The biaxial strain in the (001) plane at which In8As5P3 (Pm) reaches a target mean nearest-neighbour distance

This section describes how I searched for the biaxial strain in the (001) plane at which the mean nearest-neighbour distance of In8As5P3 (Pm) equals 2.5913 Å within 0.0020 Å, with calculations at the PBEsol level in VASP. Only -2, -1, 0, +1 and +2 % can be used as settings.

I started at 0 %, which gives 2.5812 Å. The value so far is too low. Since stretching a crystal usually moves its atoms apart, I moved to +2 %, which gave 2.5985 Å.

Drawing a straight line through the two most recent results puts the target at roughly +1.2 %. The nearest setting I can use is +1 %. It gives 2.5905 Å. This falls within the tolerance, which ends the search after three runs.